Which of the crystals of four elements has the wanted maximum zone-centre phonon frequency without LO shift

Target: a maximum zone-centre phonon frequency without LO shift of 200 cm⁻¹, within 20 cm⁻¹. Candidates: 11 crystals of four elements. Each is calculated in turn with PET-MAD-S 1.6, using UPET 0.3.1. Known bulk moduli of the candidates, from earlier calculations:

```json
[
  {"candidate": "Hf2Nb3CN4", "structure": "Cm", "bulk modulus (GPa)": 240.8},
  {"candidate": "Si3GeSnC3", "structure": "Pmm2", "bulk modulus (GPa)": 150.5},
  {"candidate": "Cu3Ag2PdSn2", "structure": "Pm", "bulk modulus (GPa)": 106.2},
  {"candidate": "HfTiVN3", "structure": "P3m1", "bulk modulus (GPa)": 243.3},
  {"candidate": "Zr2TaNb2N5", "structure": "R3m", "bulk modulus (GPa)": 231.8},
  {"candidate": "InCuAgAu", "structure": "P3m1", "bulk modulus (GPa)": 94.8},
  {"candidate": "AlCd2AgSe4", "structure": "I-42m", "bulk modulus (GPa)": 51.2},
  {"candidate": "HfWCN", "structure": "Pmn2_1", "bulk modulus (GPa)": 288.6},
  {"candidate": "HfNbMo2N4", "structure": "P2/m", "bulk modulus (GPa)": 277.5},
  {"candidate": "NbWMoSi6", "structure": "Fmm2", "bulk modulus (GPa)": 180.5},
  {"candidate": "Sc2AgGeN4", "structure": "P-6m2", "bulk modulus (GPa)": 150.8}
]
```

In earlier results for crystals of four elements, bulk moduli and maximum zone-centre phonon frequencies without LO shift mostly rise together. A higher bulk modulus thus suggests a higher maximum zone-centre phonon frequency without LO shift.

For Zr2TaNb2N5, the first candidate, the maximum zone-centre phonon frequency without LO shift is 568 cm⁻¹. The value exceeds the target, so the choice moves to a lower bulk modulus. InCuAgAu (94.8 GPa) gives 197 cm⁻¹. That is the crystal we were looking for, found after two runs.